We want the pressure that brings the density of Cs2SnCl6 (Fm-3m) to 3.980 g/cm³, to within 0.050 g/cm³. Calculations with PBEsol in Quantum ESPRESSO are used to find it. The available settings are 0, 1.5, 3, 4.5 and 6 GPa. Calculations at any other setting cannot be requested.

Our first setting is 0 GPa. The result is 3.584 g/cm³. The current value is too low. Since pressure raises the density, the next setting has to lie on the side that corrects this, which is 1.5 GPa. It gives 3.951 g/cm³. With that, the target is reached within the tolerance and the workflow stops.